Matching a wanted density within crystals of space group I-4m2

There are 14 crystals of space group I-4m2 to choose from. We want a density of 6.540 g/cm³, with a tolerance of 0.200 g/cm³. VASP 6.6.1 computes one candidate at a time with PBE.

We already know the mean atomic mass of every candidate. The table lists these values.

```
candidate,mean atomic mass (u)
HfNiRuSi2,78.88
Ga3BiAs2,94.67
NbAl2Ga,54.15
WGeO4,53.41
ErNiCuSi2,69.13
CsKINO8,36.74
GeSb2Se4,90.29
SmGa3Pt,110.92
SnPb,162.95
KNa3Cu4Mo4N8,42.91
NbGaO4,37.77
GePb,139.91
HfNbSi2O8,37.96
SiPb,117.64
```

We limit the rule to crystals of space group I-4m2. For these, earlier results show that a higher mean atomic mass mostly means a higher density. The next candidate is chosen accordingly.

The first candidate is GeSb2Se4. Its density comes out as 5.617 g/cm³.

This is too low. So a crystal with a higher mean atomic mass comes next. That is SmGa3Pt, with a mean atomic mass of 110.92 u. It gives 9.363 g/cm³.

A linear estimate asks for a mean atomic mass of about 95.37 u. Of the remaining crystals, Ga3BiAs2 is nearest, with 94.67 u. This gives 5.872 g/cm³.

Final step: no candidate qualifies. The results so far call for a mean atomic mass between 94.67 u and 110.92 u. The search rule points to the same range. None of the candidates not yet tried lies there. Of all three runs, the closest result was 5.872 g/cm³, for Ga3BiAs2.